I searched 15 crystals that contain yttrium for an elastic constant C12 of 50.41 GPa within 3.00 GPa. The elastic constant C12 of each candidate was computed individually with PET-MAD-S 1.6 in UPET 0.3.1.

Earlier calculations provide the following values of the volume per atom for the candidates.

| candidate | volume per atom (Å³) |
|---|---|
| LuYAgOs (F-43m) | 20.7 |
| YAlN2 (P3m1) | 14.3 |
| YHfCu2Si4 (P4mm) | 16.4 |
| YGa2N3 (P-3m1) | 11.0 |
| YB2 (P6/mmm) | 12.2 |
| LiY6Sc (P-6m2) | 30.5 |
| Y2Sc3N5 (I4/mmm) | 12.8 |
| YB6 (Pm-3m) | 9.6 |
| YMgAg (P-62m) | 23.3 |
| KYS2 (R-3m) | 25.9 |
| Y3GeF5 (P-62m) | 17.6 |
| YAgS2 (R-3m) | 21.5 |
| LaYMgOs (F-43m) | 23.5 |
| YAl4InN6 (P3m1) | 12.4 |
| NaYTeSe (R3m) | 28.4 |

Among crystals that contain yttrium, a larger volume per atom has mostly gone with a lower elastic constant C12 in earlier results. This guided the choice of candidates.

I began with Y2Sc3N5, which gave 73.24 GPa. The value was too high. YHfCu2Si4 has a larger volume per atom (16.4 Å³) and gave 65.19 GPa. A straight line through the last two results put the target at a volume per atom of about 23.0 Å³. Of the remaining candidates, YMgAg came nearest (23.3 Å³) and gave 48.51 GPa. That places the crystal within the tolerance, and the search among the candidates ended there.